Finding the share of Bi replaced by Sb that gives Pd3Bi2Se2 (C2/m) the wanted mean nearest-neighbour distance

We want to find the share of Bi replaced by Sb at which Pd3Bi2Se2 (C2/m) has a mean nearest-neighbour distance of 2.6193 Å, give or take 0.0005 Å. To find it, we run RPBE in SIESTA. We can only run the calculation at a fixed set of settings, namely 0, 25, 50, 75 and 100 %.

We start at 75 % and get 2.6182 Å. We're below the target, and from one run we can't see which way to go. The next run, at 25 %, gives 2.6245 Å. Since the target falls between what we got at 25 % and at 75 %, the next run is at 50 %, in between. That gives 2.6207 Å. Between 50 % and 75 % there is no other setting to try, and the target of 2.6193 Å lies between their results. Neither is within the tolerance. The best we have is 75 %, with 2.6182 Å. A straight-line interpolation suggests the target would sit near 64 %.